**Crystals that contain aluminium screened for a target volume per atom**

Which of 12 crystals that contain aluminium has a volume per atom of 11.97 Å³, within 0.80 Å³? To answer this, the volume per atom was calculated for one candidate at a time with PET-OMat-S in UPET. The mean atomic mass is already known for every candidate and is listed below.

```
candidate,mean atomic mass (u)
Al2Ga5InAs8 (Pm),69.8
AlGaIn2Sb4 (P3m1),101.7
Ti2TaAlC2 (P6_3/mmc),54.6
Al4Sb3P (Pmm2),63.0
Al5InSb4As2 (Cm),73.9
Al3BiSb2 (I-4m2),88.9
AlHO2 (Pmn2_1),15.0
LiAl2Pd (Heusler),41.8
Al2Cu5Rh (R-3m),59.3
AlAuHg2S4 (I-42m),94.2
Al4As2PN (P-42m),37.8
ScAl3Ga4N8 (Pm),32.3
```

For crystals that contain aluminium, earlier results indicate that the volume per atom is mostly larger where the mean atomic mass is higher. This relation was used to choose candidates. Calculation starts with Al4As2PN, which gives 18.85 Å³. As the value is above the target, AlHO2 is chosen next for its lower mean atomic mass of 15.0 u, and it gives 7.29 Å³. The linear estimate based on the last two results is a mean atomic mass of about 24.2 u. Of the candidates not yet calculated, ScAl3Ga4N8 (32.3 u) lies nearest and yields 11.68 Å³. The search thus ends with this crystal, which meets the target within the tolerance.